## Search for a target maximum zone-centre phonon frequency without LO shift among crystals of space group P3m1

Among 12 crystals of space group P3m1, we seek one with a maximum zone-centre phonon frequency without LO shift of 491 cm⁻¹ within 30 cm⁻¹. The maximum zone-centre phonon frequency without LO shift is calculated for one candidate at a time with PBE in ABINIT.

Earlier calculations provide the mean nearest-neighbour distance for every candidate, as summarised in the following table.

| candidate | mean nearest-neighbour distance (Å) |
|---|---|
| CdHgSeS | 2.608 |
| MgZn2SeS2 | 2.407 |
| AlGaSbP | 2.469 |
| BeCdSeS | 2.308 |
| SrGaGeH | 2.139 |
| Al3P2N | 2.144 |
| GaInSbP | 2.518 |
| SrGaSnH | 2.203 |
| B2PN | 1.699 |
| ZnHgSe2 | 2.546 |
| GaAlN2 | 1.926 |
| MgSnN2 | 2.066 |

The choice of the next candidate is informed by earlier results for crystals of space group P3m1, in which the maximum zone-centre phonon frequency without LO shift tends to be lower where the mean nearest-neighbour distance is larger.

The first candidate is SrGaGeH, with a calculated maximum zone-centre phonon frequency without LO shift of 1096 cm⁻¹. The result being too high, the search proceeds to CdHgSeS, whose mean nearest-neighbour distance of 2.608 Å is larger. It returns 240 cm⁻¹. A linear estimate places the target at a mean nearest-neighbour distance of about 2.470 Å. Among the candidates still available, AlGaSbP (2.469 Å) lies nearest and returns 365 cm⁻¹. From a straight line through the last two results, a mean nearest-neighbour distance of about 2.329 Å is expected to meet the target. The remaining candidate nearest to this is BeCdSeS, at 2.308 Å, giving 505 cm⁻¹. This crystal is therefore the one sought, and the search ends after four runs.